The Fermi velocity as a criterion for choosing among crystals of space group Pmm2

Which of 10 crystals of space group Pmm2 has a Fermi velocity of 6.384 ×10⁵ m/s, within 0.100 ×10⁵ m/s? The Fermi velocity is calculated for one candidate at a time with PBEsol in CP2K. The candidates and their known mean atomic masses appear in the table.

| candidate | mean atomic mass (u) |
|---|---|
| TaCrCN | 64.7 |
| TiMoSnC | 68.6 |
| KVSeO | 46.3 |
| Ru2AsTe | 101.2 |
| Ru2AsSe | 89.0 |
| Cu2AgPt | 107.5 |
| Ru2AsS | 77.3 |
| Cu3Au | 96.9 |
| TiWC2 | 63.9 |
| PtRuW2 | 166.0 |

In earlier results for crystals of space group Pmm2, the mean atomic mass and the Fermi velocity mostly rise together, so a higher mean atomic mass points to a higher Fermi velocity. This rule informs the choice.

1. A first calculation for TaCrCN gives a Fermi velocity of 3.166 ×10⁵ m/s.
2. Since the value is too low, the next candidate should have a higher mean atomic mass. For Cu2AgPt (107.5 u), the result is 6.367 ×10⁵ m/s.

This lies within the tolerance. This crystal is the one that was sought.